Among 13 crystals of space group Pnnm, I looked for one with a Debye temperature of 240 K, give or take 20 K. Each candidate was calculated separately with PET-OMAD-S in UPET 0.3.1.

The table below lists the volume per atom of each candidate, as known from earlier calculations.

```
candidate,volume per atom (Å³)
RuAs2,16.61
LiAgS2,17.54
FeTe2,20.61
FeAs2,14.77
W2C,12.30
InS,23.06
OsS2,15.24
FeS2,13.00
FeSe2,15.89
OsAs2,16.89
RuP2,14.28
FeP2,12.30
CaI2,39.66
```

What helps here is that, in earlier results for crystals of space group Pnnm, a larger volume per atom has mostly come with a lower Debye temperature. So the volume per atom can guide which one to check. First up: RuP2, with a Debye temperature of 582 K. That's above the target. Next is InS, whose volume per atom is larger at 23.06 Å³, and it gives 227 K. This one meets the target of 240 K, so the search ends here after two runs.